**Screening crystals of three elements for a target maximum zone-centre phonon frequency without LO shift**

The task was to identify which of 11 crystals of three elements has a maximum zone-centre phonon frequency without LO shift of 430.6 cm⁻¹ within 20.0 cm⁻¹. The maximum zone-centre phonon frequency without LO shift was computed successively for individual candidates with LDA in VASP. The following table gives the volume per atom of the candidates, taken from earlier calculations.

| candidate | structure | volume per atom (Å³) |
|---|---|---|
| Sc2ZnO4 | spinel | 11.44 |
| ZrHfSe4 | P-4m2 | 22.62 |
| Ta2Al3Co | R-3m | 14.11 |
| CdGeN2 | R3m | 13.29 |
| AlCuO2 | R-3m | 9.66 |
| LiGaO2 | P6_3/mmc | 10.50 |
| Ge2As2Te5 | P-3m1 | 26.11 |
| ScAlO3 | R32 | 9.82 |
| CuScO2 | P6_3/mmc | 12.23 |
| TiWSi2 | Pmm2 | 14.14 |
| MgSiO3 | R-3 | 8.61 |

Among crystals of three elements, a larger volume per atom has mostly been found together with a lower maximum zone-centre phonon frequency without LO shift in earlier results, and the selection of candidates was guided accordingly. The search started with CdGeN2, whose maximum zone-centre phonon frequency without LO shift comes out as 830.8 cm⁻¹. The value lies above the target. The next candidate, Ge2As2Te5, has a larger volume per atom of 26.11 Å³ and gives 192.5 cm⁻¹. A straight line through the two most recent results meets the target at a volume per atom near 21.33 Å³. The nearest remaining candidate, ZrHfSe4 with 22.62 Å³, gives 234.5 cm⁻¹. The value lies below the target. The next candidate, TiWSi2, has a smaller volume per atom of 14.14 Å³ and gives 441.4 cm⁻¹. This agrees with the target of 430.6 cm⁻¹ within the tolerance, so this crystal is the one sought, identified after four runs.